We sought the biaxial strain in the (001) plane at which the mean nearest-neighbour distance of Nb3Sn (Pm-3n) reaches 2.6981 Å, within 0.0010 Å, using r2SCAN calculations in the unnamed code. Within this study, runs can be made at 0, +0.5, +1 and +1.5 % and at no other setting.

A first calculation at 0 % results in 2.7307 Å. +0.5 % was tried next, because the first run, made at the end of the range of settings, gave a value that was too high and left candidates on one side only. It gave 2.6975 Å. No further settings were tried, as this value falls within the tolerance. The search thus required two runs. Exactly 2.6981 Å would follow at approximately +0.491 %, as interpolated between the runs.